### A target effective electron mass among crystals of space group P3m1

This section looks for a crystal among 11 crystals of space group P3m1 whose effective electron mass is 0.13 mₑ, within 0.01 mₑ. Candidates are calculated one after another with r2SCAN in the unnamed code. Each candidate's minimum direct gap comes from earlier calculations and is shown in the following table.

| candidate | minimum direct gap (eV) |
|---|---|
| GaIn5P6 | 0.837 |
| AlInSbAs | 0.349 |
| Si4SnC5 | 2.696 |
| Zn3HgS4 | 1.275 |
| GaAlSb2 | 0.596 |
| ZrSi4C5 | 1.279 |
| AlInAsP | 1.340 |
| GaAlAs2 | 1.298 |
| Si4GeC5 | 3.410 |
| GaAlP2 | 1.978 |
| Mg2ZnCdO4 | 1.251 |

Among crystals of space group P3m1, a larger minimum direct gap has mostly gone with a larger effective electron mass in earlier results, and the search uses this as a guide.

A first calculation for GaAlSb2 yields an effective electron mass of 0.10 mₑ.

With the result too low, GaIn5P6 follows, having a larger minimum direct gap of 0.837 eV. It gives 0.11 mₑ.

A linear estimate from the last two results gives a minimum direct gap of about 1.319 eV. With 1.298 eV, GaAlAs2 is the closest of the remaining crystals, and it yields 0.13 mₑ.

GaAlAs2 meets the target with 0.13 mₑ, close enough to 0.13 mₑ, after three runs.